## Search over biaxial strain in the (100) plane for a given density of ZnBeCd2Se4 (Pm)

Using GPAW with PBE, a series of runs is made to locate the biaxial strain in the (100) plane at which the density of ZnBeCd2Se4 (Pm) matches 5.062 g/cm³ to within 0.008 g/cm³. The set of permitted settings is limited to -0.75, 0, +0.75 and +1.5 %, and any run must use one of these.

The search begins at 0 %, where the value is 5.164 g/cm³.

It is known that stretching a crystal usually lowers its density. With the present value too high, the search therefore moves to +0.75 %, which returns 5.110 g/cm³.

A straight line through the last two runs reaches the target at about +1.42 %. The nearest available setting is +1.5 %, which gives 5.057 g/cm³.

That lies within tolerance of the target of 5.062 g/cm³, and the search stops after three runs.